For AlCuAg (P3m1), the mean nearest-neighbour distance is to reach 2.586 Å, within 0.002 Å. The pressure needed for this is found with PBEsol calculations in SIESTA. Values can be obtained at 0, 3, 6 and 9 GPa, but not in between.

The first run, at 0 GPa, gives 2.602 Å.

The result so far is too high. Since pressure usually brings the atoms closer together, the next setting is 3 GPa. It gives 2.585 Å.

That is within the tolerance, so no further run is needed.